For Cd4TeSe2S (Pmm2) I look for the strain along [100] under uniaxial stress that brings the transverse strain to -0.585 %, give or take 0.100 %, using r2SCAN in VASP 6.6.1. The settings available to me are -3, -1.5, +1.5 and +3 %, and no others.

The first setting I try is +3 %. Result: -1.105 %. The value so far is too low. Since a crystal that is stretched in one direction usually shrinks across it, I moved to -1.5 %, which gives 0.531 %.

A straight line through the last two runs reaches the target at about +1.6 %. The nearest available setting is +1.5 %, which gives -0.546 %. That is inside the tolerance, and I need no further runs.